Net spin moment per atom among crystals of space group Pm

Problem: which of 15 crystals of space group Pm has a net spin moment per atom of 0.241 μB, to within 0.050 μB? We calculate the net spin moment per atom with PBEsol in GPAW 26.7.0, one candidate at a time. The density of states near the Fermi level of every candidate is already known from previous calculations. The values are collected here:

```
candidate     DOS within 0.2 eV of the Fermi level (states/eV per atom)
Fe4CoPd                                                            0.85
Cr2BiSb3                                                           0.60
Fe3Pd5                                                             0.82
Fe2CoPdB4                                                          0.49
VNi2Pd3SiGe2                                                       0.67
VPd3Pt2Si3                                                         0.52
CoNiPdPt                                                           1.24
Co2NiRuGe4                                                         0.47
Co6NiPd                                                            1.10
Co2Cu3Ag                                                           0.81
ZrIrMo2Si4                                                         0.68
VMnBi2Br2                                                          0.68
Ti3VO6                                                             0.45
Al2Ni2Cu3Pt3                                                       0.75
Co3Pd3Si2Ge                                                        0.80
```

For crystals of space group Pm, earlier results suggest a simple rule: a higher density of states near the Fermi level usually means a larger net spin moment per atom. We let this rule steer the search.

The first candidate is VNi2Pd3SiGe2, and its net spin moment per atom comes out as 0.152 μB. The result is below target, so ZrIrMo2Si4, with a higher density of states near the Fermi level of 0.68 states/eV per atom, is next. It gives 0.066 μB. The result for ZrIrMo2Si4 moved away from the target, against the rule of thumb. So the density of states near the Fermi level is not all that counts, and we continue the search. With the value too low, the next choice is Co3Pd3Si2Ge, which has a higher density of states near the Fermi level of 0.80 states/eV per atom and gives 0.222 μB. This crystal matches the target of 0.241 μB, and the search ends after three runs.